A search among point defects in crystals that contain sulfur for a given change in volume per atom

We want to find, among 12 point defects in crystals that contain sulfur, one whose change in volume per atom is -2.72 % to within 0.10 %. Each candidate is calculated in turn with MACE-MPA-0 in MACE. Earlier calculations already give the distance to the site's neighbours of each candidate, as listed in the table below.

| candidate | crystal structure | defect | mean distance to neighbours (Å) |
|---|---|---|---|
| CoSbS | P2_13 | 12.5% Ni | 2.47 |
| BeS | zinc blende | Bi-doped, cell of 54 atoms | 2.37 |
| Fe2S3O12 | R-3 | Al-doped, cell of 34 atoms | 1.91 |
| CaPbS2 | R-3m | Cu-doped, cell of 28 atoms | 2.81 |
| FeS2 | Pa-3 | Co-doped, cell of 24 atoms | 2.29 |
| Al2In2S5O | C2 | 25% Sn | 2.66 |
| CaS | rock salt | 25% Bi | 2.99 |
| Cu2ZnSnS4 | I-4 | Mo-doped, cell of 32 atoms | 2.33 |
| ZnGa2S4 | I-4 | Cl-doped, cell of 35 atoms | 2.58 |
| RuS2 | Pa-3 | Se-doped, cell of 48 atoms | 2.41 |
| LiScS2 | R-3m | P-doped, cell of 52 atoms | 2.57 |
| Pb4TeSe2S | Pmmm | Br-doped, cell of 32 atoms | 3.25 |

Among point defects in crystals that contain sulfur, a larger distance to the site's neighbours has mostly gone together with a larger change in volume per atom in earlier results. We use this to choose the next candidate. The search begins with P-doped LiScS2, at 0.41 %. The target lies below this value. The next crystal should have a smaller distance to the site's neighbours, and Co-doped FeS2, at 2.29 Å, is chosen. Its result is 0.18 %. That is too high, so a crystal with a smaller distance to the site's neighbours is next: Al-doped Fe2S3O12, whose distance to the site's neighbours is 1.91 Å. It gives -2.77 %. This crystal therefore fulfils the search, which ends after three runs.